Which of 11 crystals of four elements has a longitudinal speed of sound of 6.9 km/s, within 0.1 km/s? Candidates are run in turn with PBEsol in GPAW. Starting point: mean nearest-neighbour distance per candidate, from earlier calculations.

```
candidate,mean nearest-neighbour distance (Å)
Zn2CdTe2Se (P3m1),2.568
ZnGaInTe4 (I-4),2.665
TiNbAlW (P4mm),2.737
BeCd2Te2S (I-4m2),2.502
ScAlIn2O6 (R3),1.992
SnPb2SeS2 (I4/mmm),2.921
Al2GaInSb4 (P3m1),2.678
Zn3Cd3Se2S4 (P3m1),2.415
ZnHgTeSe (P3m1),2.543
La2LuScO6 (P-6m2),2.166
K4ZnAsP (R3m),2.840
```

Among crystals of four elements, a larger mean nearest-neighbour distance has mostly gone with a lower longitudinal speed of sound in earlier results, and the search uses this to choose the next candidate.

1. Run 1: Al2GaInSb4, 4.1 km/s.
2. Too low. Moving to a smaller mean nearest-neighbour distance, ScAlIn2O6 (1.992 Å) is calculated and yields 7.1 km/s.
3. A straight line through the last two results puts the target at a mean nearest-neighbour distance of about 2.038 Å. Of the remaining candidates, La2LuScO6 (2.166 Å) is nearest. It gives 5.9 km/s.

Search stopped. Judging by the results and the rule that guided the search, the mean nearest-neighbour distance of the wanted crystal should lie between 1.992 Å and 2.166 Å. None of the candidates left untried has a mean nearest-neighbour distance in that range. The closest result came from ScAlIn2O6, at 7.1 km/s. In total, three runs were made.